Searching among sheets that contain gallium for a chosen ionisation energy

The task is to pick out, from 9 sheets that contain gallium, one that has an ionisation energy of 6.094 eV within 0.040 eV. We calculate the ionisation energy for a single candidate at a time with HSE06, run in VASP. The structures used here were not relaxed with the same method but had been relaxed beforehand with PBE+D3(BJ). For each candidate we also know the band gap from previous calculations. These values are collected in the following table.

\begin{tabular}{lrr}
\hline
candidate & form & band gap (eV) \\
\hline
GaInSeS & single layer & 2.28 \\
GaTe & single layer & 2.21 \\
GaGeTe & single layer & 1.59 \\
Ga5InTe6 & 2 layers & 1.82 \\
GaS & single layer & 3.36 \\
Ga2SeS & 2 layers & 2.63 \\
GaSe & 2 layers & 2.37 \\
GaInTe2 & 2 layers & 1.44 \\
GaCuBr4 & single layer & 1.74 \\
\hline
\end{tabular}

We can let earlier results guide the search. Among sheets that contain gallium, those with a larger band gap have mostly also shown a higher ionisation energy.

For GaS, the first candidate, the result is 6.864 eV. To bring the value down toward the target, we pick a crystal with a smaller band gap, namely Ga2SeS with 2.63 eV. It yields 6.096 eV. With this result we have found the crystal we were after, and no further calculations are needed. In total, the search for 6.094 eV took two runs.